Finding a match in formation energy among crystals of space group P3m1 that contain sulfur

Here's a search through 10 crystals of space group P3m1 that contain sulfur for a formation energy of −0.79 eV/atom (tolerance 0.02 eV/atom). Each formation energy is a PBE+D3 calculation in CP2K, done one candidate at a time. For each candidate, the volume per atom is already available from earlier calculations:

```
candidate   volume per atom (Å³)
GaIn2SeS3                  25.12
Sn3Se2S4                   24.46
Na2Li2SeS3                 19.93
Cd4Hg2Se5S                 28.62
Sn4SeS7                    23.78
Cd2SeS                     26.94
Zn5SnS6                    21.30
Zn5CdS6                    20.48
Cd2Hg2TeS3                 28.07
Sn2TeSeS2                  26.32
```

What helps here is that, in earlier results for crystals of space group P3m1 that contain sulfur, a larger volume per atom has mostly come with a higher formation energy. So the volume per atom can guide which one to check. Starting with Sn2TeSeS2, the calculated formation energy is −0.28 eV/atom. Too high. Moving to a smaller volume per atom, the next candidate is Na2Li2SeS3 (19.93 Å³), which gives −0.95 eV/atom. Drawing a straight line through the previous two points, the target should be near a volume per atom of 21.46 Å³. The nearest remaining candidate is Zn5SnS6, at 21.30 Å³, which gives −0.78 eV/atom. It's within the tolerance, so this is the one. Total: three runs.